# Which of the crystals that contain molybdenum has the wanted density

Goal: among 8 crystals that contain molybdenum, one with a density of 8.0 g/cm³, within 0.1 g/cm³. The density is calculated per candidate with PBE+D4 in VASP 6.6.1. Below, the candidates are listed with their known mean atomic mass.

\begin{tabular}{lr}
\hline
candidate & mean atomic mass (u) \\
\hline
MoS2 (P-3m1) & 53.36 \\
MoSe2 (P6\_3/mmc) & 84.63 \\
MoTe2 (P6\_3/mmc) & 117.05 \\
MoS2 (R3m) & 53.36 \\
NaLaMnMoO6 (Cm) & 40.88 \\
MoSi2 (I4/mmm) & 50.71 \\
MoS2 (P6\_3/mmc) & 53.36 \\
Y2Mo (P6/mmm) & 91.25 \\
\hline
\end{tabular}

Within crystals that contain molybdenum, earlier results show that the density is mostly higher when the mean atomic mass is higher. Candidates are chosen with this in mind.

First we calculate MoSi2: the density is 6.4 g/cm³.

Since the value is below the target, the next choice is Y2Mo, whose mean atomic mass is higher at 91.25 u. The result is 6.7 g/cm³.

This is too low, so the next candidate has a higher mean atomic mass: MoTe2, with 117.05 u. It gives 8.0 g/cm³.

This is the crystal the search was looking for.